**A search over thickness of a film with (100) faces for the wanted band gap of Si2CN4 (Aea2)**

The goal is a band gap of 3.62 eV for Si2CN4 (Aea2), within 0.01 eV. We look for the thickness of a film with (100) faces that gives it. The runs use PBEsol in GPAW 26.7.0. There are runs at 5.5, 8.3, 11 and 13.8 Å. Those are the only settings we can use.

The search begins at 11 Å, which gives 3.72 eV. We are above the target. To learn which way to move, we run at 8.3 Å. The result is 3.62 eV. This meets the target 3.62 eV within the tolerance. No more runs are needed.